The question here is which of 12 crystals that contain tin has a minimum direct gap of 2.4 eV, within 0.1 eV. The minimum direct gap is calculated with r2SCAN in the unnamed code, one candidate at a time. All crystal structures were first relaxed with PBE, and the calculations were then done on those structures. The table below gives the mean atomic mass of every candidate, which is known beforehand.

```
candidate   structure  mean atomic mass (u)
Sn4PbTe4Se       I4mm                   127
Ba2SrSn3O9     P4/mmm                    57
TaSn2SbO6        I4/m                    64
HfSnO4           R-3m                    60
SnPb6Se7       I4/mmm                   137
Si2SnC3            Cm                    35
SrSn2PbO6        P4mm                    63
SnF2         P4_12_12                    52
HfSnO4           Cmmm                    60
Ba3Ti2SnO9       Cmmm                    51
WSnO5            Pmm2                    55
Sr2ZrSnO6      P4/mmm                    48
```

Earlier results for crystals that contain tin show that those with a higher mean atomic mass mostly have a smaller minimum direct gap. This guides the choice of the next candidate. Starting with TaSn2SbO6, we obtain 1.4 eV. Too low. Moving to a lower mean atomic mass, the search takes Sr2ZrSnO6, at 48 u, which returns 3.5 eV. The result lies above the target, so the search moves to a higher mean atomic mass. SrSn2PbO6, at 63 u, gives 2.4 eV. This crystal meets the target of 2.4 eV, and the search stops after three runs.